For Si5Ge (Imm2), at which pressure does the mean nearest-neighbour distance come to 2.34 Å within 0.01 Å? This is settled by PET-OMat-S calculations in UPET 0.3.1. For reference, the available settings are 0, 2, 4, 6 and 8 GPa, and no others.

The first run, at 0 GPa, gives 2.37 Å.

4 GPa was chosen next because pressure usually brings the atoms closer together and the last value was too high. It comes out at 2.34 Å. That is within the tolerance of the target, so the search stops here after two runs.